I search 9 crystals of space group Im-3m for a transverse speed of sound of 2.48 km/s ± 0.05 km/s, calculating one candidate after another with PBEsol in GPAW 26.7.0. I start from the volumes per atom of the candidates, which earlier calculations provide:

| candidate | volume per atom (Å³) |
|---|---|
| Sc4AgRh3 | 16.93 |
| Ta7Ag | 17.45 |
| Y3ScCu4 | 19.24 |
| Al4CoOs3 | 13.04 |
| Sc4Ag3Rh | 18.45 |
| Al4Co3Os | 12.00 |
| Y4CdHg3 | 24.76 |
| YSc3Cu4 | 17.46 |
| Y4Cd3Hg | 24.88 |

I rely on a trend from earlier results for crystals of space group Im-3m: those whose volume per atom is larger mostly have a transverse speed of sound that is lower.

I start with Y4Cd3Hg, which gives 1.95 km/s. Too low. I pick Y3ScCu4, with a smaller volume per atom of 19.24 Å³, and get 2.47 km/s. That puts it within the tolerance of the target, so this is the crystal sought, found after two runs.